Among 16 crystals that contain tungsten, I searched for one with a mean nearest-neighbour distance of 1.89 Å, within 0.03 Å. The calculations used PET-OMAD-S+D3(BJ) in UPET 0.3.1, one candidate per run.

Each candidate's mean atomic mass is already available. I list them below.

```json
[
  {"candidate": "WSiO5", "structure": "I4mm", "mean atomic mass (u)": 42},
  {"candidate": "W2Mo2Te5SeS2", "structure": "Pm", "mean atomic mass (u)": 112},
  {"candidate": "W3MoSe5S3", "structure": "Cm", "mean atomic mass (u)": 95},
  {"candidate": "W2Mo2TeS7", "structure": "P3m1", "mean atomic mass (u)": 76},
  {"candidate": "WMoSe2S2", "structure": "Pm", "mean atomic mass (u)": 84},
  {"candidate": "W2Mo2TeSe7", "structure": "Pm", "mean atomic mass (u)": 103},
  {"candidate": "WMoS4", "structure": "Pm", "mean atomic mass (u)": 68},
  {"candidate": "W4Te3Se5", "structure": "P3m1", "mean atomic mass (u)": 126},
  {"candidate": "W3MoS8", "structure": "P-6m2", "mean atomic mass (u)": 75},
  {"candidate": "WMo2Se4S2", "structure": "Cm", "mean atomic mass (u)": 84},
  {"candidate": "NaInW2O8", "structure": "P2", "mean atomic mass (u)": 53},
  {"candidate": "WMoSe3S", "structure": "Pmn2_1", "mean atomic mass (u)": 91},
  {"candidate": "W2Se3S", "structure": "P-6m2", "mean atomic mass (u)": 106},
  {"candidate": "WMoS4", "structure": "Pmma", "mean atomic mass (u)": 68},
  {"candidate": "W2MoTeS5", "structure": "Cm", "mean atomic mass (u)": 84},
  {"candidate": "W2MoSi6", "structure": "C222", "mean atomic mass (u)": 70}
]
```

Earlier results for crystals that contain tungsten show that those with a higher mean atomic mass mostly have a larger mean nearest-neighbour distance. I used that to choose among the candidates. The search began with WMoSe3S. That gives 2.47 Å. The value is too high. Next came WSiO5, with a lower mean atomic mass of 42 u. That gives 1.71 Å. The linear estimate from the last two results points to a mean atomic mass near 54 u. The closest remaining candidate is NaInW2O8, with 53 u. Its result is 1.90 Å. That matches the target of 1.89 Å. The search ends with this crystal, after three runs.